For AlN (wurtzite), I want the share of N replaced by As that puts the mean nearest-neighbour distance at 2.46 Å, within 0.03 Å. The runs use SG4 in VASP. Runs were possible only at 0, 16.7, 50, 83.3 and 100 %, so the answer is limited to these settings.

The first run, at 50 %, gives 2.04 Å. Too low so far. Since a single run does not fix the direction, I run at 83.3 % as well and get 2.22 Å. The last step went the right way but not far enough, so I go on to 100 %. It gives 2.45 Å. This result is within the tolerance, which ends the search after three runs.